**In search of the right strain along [100] under uniaxial stress: the maximum zone-centre phonon frequency without LO shift of Cd2SeS (P-4m2)**

At which strain along [100] under uniaxial stress does the maximum zone-centre phonon frequency without LO shift of Cd2SeS (P-4m2) reach 234.3 cm⁻¹, within 0.4 cm⁻¹? Calculations with PBE in GPAW 26.7.0 are used to answer this question. Within this study, a crystal can be computed at -2, -1, 0, +1 and +2 % only.

The first run, at 0 %, gives 237.0 cm⁻¹. The value exceeds the target. Since one point alone gives no direction, a further run follows at +1 %, yielding 234.3 cm⁻¹. The result falls within the tolerance, which concludes the search.